Which of 8 crystals of space group Fddd has a net spin moment per atom of 1.004 μB, within 0.060 μB? To answer this, PBE+U calculations are run in VASP on one candidate after another. The volume per atom of each candidate, known from earlier calculations, is listed in the table below.

\begin{tabular}{lr}
\hline
candidate & volume per atom (Å³) \\
\hline
EuOs2C2 & 14.5 \\
SrMn2P2O10 & 11.9 \\
Mn2CdO4 & 12.5 \\
Ca2VTl3O6 & 15.6 \\
Mn2ZnO4 & 11.3 \\
Mn2HgO4 & 12.9 \\
K3Mn2O4 & 17.2 \\
Eu2AgGe3 & 25.2 \\
\hline
\end{tabular}

For crystals of space group Fddd, it is known from earlier results that the volume per atom and the net spin moment per atom mostly rise together: those with a larger volume per atom tend to have a larger net spin moment per atom. This served as a guide in choosing.

The first candidate is Eu2AgGe3, and its net spin moment per atom comes out as 2.374 μB. This is too high, so a crystal with a smaller volume per atom is tried next: K3Mn2O4, whose volume per atom is 17.2 Å³. It gives 1.000 μB. This value meets the target within the tolerance, so this crystal is the one being looked for.